The strain along [010] under uniaxial stress at which KLiTa2O6 (Pmm2) attains a chosen density

The aim here is to find the strain along [010] under uniaxial stress at which KLiTa2O6 (Pmm2) has a density of 6.382 g/cm³ to within 0.005 g/cm³. We address this with MACE-MPA-0 in MACE. Runs are available at -1.6, -0.8, 0, +0.8 and +1.6 % and at no other settings.

Our first calculation was done at 0 %. It yields 6.438 g/cm³. The value so far is too high. Since stretching a crystal usually lowers its density, the next run moved to +0.8 %, which gave 6.412 g/cm³. A straight line through the last two runs reaches the target at about +1.72 %. The nearest available setting is +1.6 %, which gives 6.384 g/cm³. That result lies within the tolerance, and no further runs were needed. The search took three runs in total.

The following table brings together each of these runs in the order they were made.

| strain (%) | density (g/cm³) |
|---|---|
| 0 | 6.438 |
| 0.8 | 6.412 |
| 1.6 | 6.384 |